# Biaxial strain in the (001) plane needed to reach a target maximum zone-centre phonon frequency without LO shift in Si (diamond)

For Si (diamond), the question is which biaxial strain in the (001) plane gives a maximum zone-centre phonon frequency without LO shift of 504.63 cm⁻¹, within 0.90 cm⁻¹. Calculations with spline MEAM, run in LAMMPS, are used to answer it. Calculations are available only at the following settings: -2.4, -1.6, -0.8 and 0 %.

A first calculation at 0 % yields 491.89 cm⁻¹.

Run one used an extreme setting and fell short of the target. With only one direction left to try, −0.8 % came next and gave 498.36 cm⁻¹.

A straight line through the last two runs reaches the target at about −1.58 %. The nearest available setting is −1.6 %, which gives 504.39 cm⁻¹.

This meets the target within the tolerance, and the search stops after three runs.